**On the biaxial strain in the (0001) plane required for a specified density in TiSi3C4 (P3m1)**

The aim is to determine the biaxial strain in the (0001) plane at which the density of TiSi3C4 (P3m1) reaches 3.32 g/cm³ to within 0.01 g/cm³. The question is addressed through calculations with PBEsol in GPAW. Runs were possible at -0.8, 0, +0.8 and +1.6 % only, and the discussion below is confined to these settings.

Beginning at 0 %, the first run returns 3.40 g/cm³.

At +0.8 %, the calculation gives 3.36 g/cm³. This setting was selected because the preceding value was too high and because stretching a crystal usually lowers its density.

A straight line through the last two results reaches the target at about +1.60 %. The nearest available setting is +1.6 %, which gives 3.32 g/cm³.

As this value is within the tolerance of the target, the search is concluded, having required three runs in total.